Finding the right pressure for a chosen band gap in Ti2GePbO6 (P4/mmm)

At which pressure does the band gap of Ti2GePbO6 (P4/mmm) reach 1.822 eV, to within 0.007 eV? Calculations with TPSS in VASP 6.6.1 can answer that. Before these calculations, the crystal structures had been relaxed with PBEsol. The search is confined to 0, 5, 10 and 20 GPa, as these are the only settings at which runs can be made.

Starting at 0 GPa, the calculation gives 1.852 eV. With the first run at a limit of the range and its value too high, the remaining candidates all lie on one side. Trying 5 GPa next gives 1.823 eV. This lands close enough to the target of 1.822 eV, and the search stops there.